**Searching crystals that contain silicon for a target effective hole mass**

Which of 12 crystals that contain silicon has an effective hole mass of 1.10 mₑ, within 0.08 mₑ? The effective hole mass is calculated for one candidate at a time. The calculations use revPBE in SIESTA. These calculations used fixed structures. They had been relaxed earlier with PBEsol. For each candidate, the minimum direct gap has already been calculated. The values are collected below.

| candidate | minimum direct gap (eV) |
|---|---|
| ZrSi4GeN8 (F-43m) | 3.26 |
| Mg2SiSnN4 (I-4) | 2.67 |
| Si3Ge3N8 (R-3m) | 2.85 |
| Si3Ge3N8 (Pm) | 3.57 |
| MgSiO3 (C2/m) | 4.90 |
| Hf3Si3N8 (R3) | 2.83 |
| Si2P2O (Cmc2_1) | 1.61 |
| Si5GeN8 (Pm) | 4.28 |
| Y2SiGeO7 (Cm) | 4.74 |
| ZrSiC2 (P6_3mc) | 0.91 |
| Si2As2O (Cmc2_1) | 1.34 |
| Zr3Si3N8 (R3) | 2.48 |

Earlier results cover crystals that contain silicon. In them, the effective hole mass is mostly larger where the minimum direct gap is larger. This helps decide which candidate to try.

The first candidate is Si3Ge3N8 (Pm). Its effective hole mass comes out at 1.26 mₑ. The result is above the target. A crystal with a smaller minimum direct gap is needed. ZrSi4GeN8 has a minimum direct gap of 3.26 eV, and it gives 1.42 mₑ. Against the rule of thumb, ZrSi4GeN8 moved the result away from the target. The minimum direct gap is not the only factor. The search continues. Since the value exceeds the target, Mg2SiSnN4 is chosen next for its smaller minimum direct gap of 2.67 eV. Result: 1.10 mₑ. This crystal meets the target of 1.10 mₑ. The search is complete.